**A search for density among crystals of three elements**

This search uses PBE in CP2K to calculate the density of 14 crystals of three elements, one at a time, until one comes to 5.76 g/cm³ within 0.40 g/cm³. Each candidate's mean atomic mass is already available. Here they are.

| candidate | structure | mean atomic mass (u) |
|---|---|---|
| BaMgF4 | P4/mmm | 39.60 |
| HfTiSi2 | Pmn2_1 | 70.63 |
| ReMoO6 | P42_12 | 47.27 |
| HfTiO4 | I-4m2 | 48.39 |
| Au6GeSn | Pmm2 | 171.64 |
| CdPbS2 | P3m1 | 95.93 |
| LuTaS4 | P-4m2 | 80.69 |
| SrHfSe3 | cubic perovskite | 100.60 |
| Zr3HfO8 | Immm | 48.35 |
| NbW2Mo | C2/m | 139.13 |
| LaFe2Ge2 | I4/mmm | 79.17 |
| ScPbO3 | cubic perovskite | 60.03 |
| NbVN2 | Ama2 | 42.97 |
| NbVO4 | P-42_1m | 34.64 |

For crystals of three elements, earlier data suggest the mean atomic mass and the density mostly rise together: a higher mean atomic mass usually means a higher density. This steers the search. First up is HfTiSi2, which gives 7.31 g/cm³. Above target. Next is HfTiO4, chosen for its lower mean atomic mass (48.39 u), and it gives 6.28 g/cm³. Using a linear estimate, a mean atomic mass of about 37.16 u should hit the target. The best match left is BaMgF4, with 39.60 u, and its result is 4.22 g/cm³. Joining the last two results with a straight line suggests a mean atomic mass near 46.17 u. Among those left, ReMoO6 is nearest with 47.27 u. It comes out at 5.79 g/cm³. After four runs, the answer is ReMoO6, whose result of 5.79 g/cm³ meets the target of 5.76 g/cm³.